### A target effective hole mass among crystals of space group P3m1 that contain phosphorus

The search covers 8 crystals of space group P3m1 that contain phosphorus and looks for an effective hole mass of 0.179 mₑ, allowing 0.020 mₑ. Candidates are calculated singly with r2SCAN+rVV10, using the unnamed plane-wave code. The following table gives the minimum direct gap of the candidates, taken from calculations made earlier.

| candidate | minimum direct gap (eV) |
|---|---|
| SnPBr | 1.4 |
| Al2In4As5P | 0.9 |
| Al3As2P | 2.8 |
| Ga2AsP | 1.5 |
| Al2AsP | 2.6 |
| In2AsP | 0.5 |
| Al3B5P2N6 | 0.4 |
| YGaP2 | 1.4 |

In earlier results for crystals of space group P3m1 that contain phosphorus, crystals whose minimum direct gap is larger mostly have an effective hole mass that is larger, which serves as a guide for the selection. The first calculation, for YGaP2, yields 1.322 mₑ. With the last result too high, Al3B5P2N6 is chosen next for its smaller minimum direct gap of 0.4 eV. Its calculation gives 0.120 mₑ. A linear estimate based on the last two results points to a minimum direct gap of about 0.4 eV, so In2AsP, whose minimum direct gap of 0.5 eV is nearest among those left, is calculated next. It gives 0.103 mₑ. The result for In2AsP moved away from the target, against the rule of thumb, which shows that minimum direct gap is not all that matters. The search continues. Since the result lies below the target, a crystal with a larger minimum direct gap is taken next: Al2In4As5P, at 0.9 eV, which gives 0.179 mₑ. Since the result lies within the tolerance around the target of 0.179 mₑ, this crystal is the one sought, and the search is complete.